## Finding the pressure at which TaNbSi2 (R-3m) reaches a target lattice parameter c

The task is to bring the lattice parameter c of TaNbSi2 (R-3m) to 17.0889 Å, within 0.0300 Å, by changing the pressure. Each run is a PBEsol calculation in VASP 6.6.1. We can only run the calculation at 0, 5, 10 and 20 GPa. No other settings are available.

The first run, at 5 GPa, gives 17.4857 Å. So far the result is too high. Because pressure usually shortens the lattice parameters, the next setting is 20 GPa. It gives 17.0881 Å. The value matches 17.0889 Å within the tolerance, and no further run is needed. Between the runs, the exact value 17.0889 Å lies at about 19.97 GPa.